The search concerned NaI (rock salt): at which share of I replaced by F would its volume per atom be 33.51 Å³, within 1.00 Å³? It was carried out with PBEsol in Quantum ESPRESSO. Calculations could be performed at 0, 25, 50, 75 and 100 %, and at these settings alone.

Starting at 100 %, the calculation gave 12.53 Å³. A value that was too low came from the first run, which had used the outermost setting. This left settings on a single side, and the run with 50 % that came next gave 25.37 Å³. A straight line through the two most recent runs met the target at roughly 18 %. Since 25 % was the nearest available setting, it was taken next. It gave 29.58 Å³. A linear estimate from the last two runs placed the target near 2 %. The run was made at the nearest available setting, 0 %, and gave 32.87 Å³. With this value inside the tolerance, the search was complete after four runs.